Here the task is to find which biaxial strain in the (0001) plane gives Sr5Al9 (R-3m) a density of 3.397 g/cm³, within 0.010 g/cm³, and PET-OMAD-S calculations in UPET 0.3.1 do the work. What we have to work with is a fixed set of settings, namely -2, -1, 0, +1 and +2 %.

Our opening run at 0 % yields 3.295 g/cm³. What we have so far is too low. Physics helps here: stretching a crystal usually lowers its density. Following that, the next setting is -1 %, and it gives 3.346 g/cm³. The linear estimate from the last two runs is about -2.0 %. We take -2 %, as close as we can get, which gives 3.390 g/cm³. That result is within the tolerance, and the search ends.